We searched 13 point defects in crystals that contain selenium for one with a change in volume per atom of -0.96 %, to within 0.10 %. Candidates were calculated one after the other with PET-MAD-S 1.6 in UPET.

Earlier calculations give the distance to the site's neighbours of every candidate. These values are collected in the table below.

| candidate | crystal structure | defect | mean distance to neighbours (Å) |
|---|---|---|---|
| CuSe2 | Pa-3 | 6.25% S | 2.43 |
| Cd3Se2S | Cm | 25% Br | 2.88 |
| Pb4TeSeS2 | Cm | 12.5% As | 3.00 |
| ThGeSe | I4/mmm | In-doped, cell of 30 atoms | 3.08 |
| Sn2Pb5Se3S4 | C2 | As-doped, cell of 28 atoms | 2.95 |
| Cd7HgTe2Se6 | Amm2 | I-doped, cell of 32 atoms | 3.04 |
| ZrHf3Se8 | P-4m2 | 12.5% Cl | 2.70 |
| Zn4Cd2SeS5 | P3m1 | Cu-doped, cell of 36 atoms | 2.34 |
| Zn4CdSe5 | R3m | 20% As | 2.46 |
| Na2LiCuSe2 | P-6m2 | As-doped, cell of 54 atoms | 2.32 |
| Ge3TeSeS | Cm | Bi-doped, −1.5% biaxial strain in the (11-20) plane, cell of 24 atoms | 3.01 |
| HgCdSe2 | P3m1 | Ga-doped, cell of 36 atoms | 2.47 |
| Pb3SeS2 | C2/m | 16.7% Bi | 2.95 |

Among point defects in crystals that contain selenium, a larger distance to the site's neighbours mostly goes with a larger change in volume per atom, according to earlier results. This guides which candidate to try next. The first candidate is Cu-doped Zn4Cd2SeS5, whose change in volume per atom comes out as -2.03 %. Too low a value calls for a larger distance to the site's neighbours. The next candidate is Ga-doped HgCdSe2, at 2.47 Å, and it gives -0.94 %. This crystal is the one we were looking for, and the search ends here.